The biaxial strain in the (001) plane required for a given volume per atom of Hf4CN2 (Cmme)

Calculations with PBEsol in VASP 6.6.1 are used to find the biaxial strain in the (001) plane at which the volume per atom of Hf4CN2 (Cmme) comes to 13.18 Å³, allowing a deviation of 0.03 Å³. The available settings are restricted to -1.6, -0.8, 0, +0.8 and +1.6 %, and no intermediate values can be computed.

The search begins at 0 %, where the value obtained is 13.26 Å³. At this stage the result is too high. It is known that stretching a crystal usually gives it more volume, and the search therefore moves to −1.6 %, where the value is 13.00 Å³. Drawing a straight line through the two most recent results, one expects the target at roughly −0.49 %. At −0.8 %, the nearest setting to this, the value is 13.13 Å³. Between the adjacent settings −0.8 % and 0 % the result passes the target of 13.18 Å³, yet neither falls within the tolerance. Interpolating linearly gives about −0.49 % as the point where the target would be reached. Of the two, −0.8 % comes closest, at 13.13 Å³.

A complete list of the runs, arranged in the order in which they were made, is given below.

```
strain (%)  volume per atom (Å³)
0                          13.26
−1.6                       13.00
−0.8                       13.13
```